The aim is to determine the biaxial strain in the (100) plane at which the volume per atom of Bi3SbTe5Se (Cm) reaches 31.62 Å³ to within 0.06 Å³. The question is addressed through calculations with PBE+D3(BJ) in GPAW. Runs were possible at -3, -2, -1 and 0 % only, and the discussion below is confined to these settings.

The search begins at 0 %, where the result is 32.05 Å³. At -1 %, the calculation gives 31.62 Å³. This setting was selected because the preceding value was too high and because stretching a crystal usually gives it more volume. As this value is within the tolerance of the target, the search is concluded, having required two runs in total.